# Search among crystals that contain yttrium for a target effective hole mass

Among 14 crystals that contain yttrium, one with an effective hole mass of 1.900 mₑ (tolerance 0.080 mₑ) is sought. Candidates are calculated one by one using PBE in CP2K 2026.2. The crystal structures were relaxed with PBEsol beforehand. Earlier calculations give the following values of band gap for the candidates.

```
candidate,structure,band gap (eV)
LaYGa2O6,Fm-3m,2.948
YScN2,P3m1,1.297
Y2Sc3AlN6,Cm,0.327
YScAlN3,Imm2,0.522
La2Y2ScAl3O12,P-4,3.494
La3Y3TaNbO14,P1,3.180
YAl2Ga4InN8,Pm,1.511
YScNb2O8,P2,3.407
LaYTa2O8,C2,3.974
Y2AlGa3In2O12,R3,2.671
Y3SbO6,R3,3.093
YAl2InO6,Cm,3.019
Y2ScGaN4,R-3m,0.584
YScO3,P-3m1,3.587
```

The choice of candidates follows a trend seen earlier for crystals that contain yttrium. Where the band gap is larger, the effective hole mass is mostly larger as well.

The search begins with YAl2Ga4InN8, for which the result is 0.860 mₑ.

Below target. The next candidate, Y2AlGa3In2O12, has a larger band gap of 2.671 eV and returns 1.952 mₑ.

This is the crystal that was looked for, and the search ends.